Among 9 crystals of space group Pmn2_1, which one reaches a minimum direct gap of 1.8 eV, to within 0.2 eV? Candidates are calculated one by one with r2SCAN in VASP. These calculations start from structures relaxed earlier with PBE.

Here is the mean atomic mass of each candidate, known beforehand.

```
candidate,mean atomic mass (u)
RuGeS,68.59
Li3AsO4,19.97
TaNbO5,50.55
SrMgF4,31.32
InAlN2,42.45
Sn2SeS,87.11
Cu2ZnSnS4,54.93
Sc2HfPbO6,57.16
CaMgF4,23.40
```

For crystals of space group Pmn2_1, those whose mean atomic mass is higher have mostly had a minimum direct gap that is smaller, according to earlier results. That guides which candidate comes next.

The calculation for CaMgF4, the first candidate, gives 7.2 eV. Too high, so I pick RuGeS, whose mean atomic mass is higher at 68.59 u. Its result is 1.0 eV. The last two results, on a straight line, call for a mean atomic mass near 62.76 u. Sc2HfPbO6 comes closest with 57.16 u and gives 3.6 eV. Summary after three runs: the search found no crystal. With 1.8 eV as the target, the search rule and the results in hand place the wanted mean atomic mass between 57.16 u and 68.59 u, and no remaining candidate has a value there. The closest result was 1.0 eV, for RuGeS.